Determination of the biaxial strain in the (0001) plane at which Mg (hcp) attains a specified electron mean free path at 300 K

The biaxial strain in the (0001) plane at which the electron mean free path at 300 K of Mg (hcp) reaches 25.20 nm, within 0.08 nm, is sought. It is determined by calculations with PBEsol in the unnamed code. Calculations are available only at the settings 0, +0.5, +1 and +1.5 %.

The initial run is carried out at 0 % and gives 26.31 nm. The first run was made at an extreme of the available settings, and the value obtained was too high. Only the settings on one side therefore remain, and +1 % is taken next. It gives 25.20 nm. The result agrees with the target, 25.20 nm, to within the tolerance. The search is therefore stopped.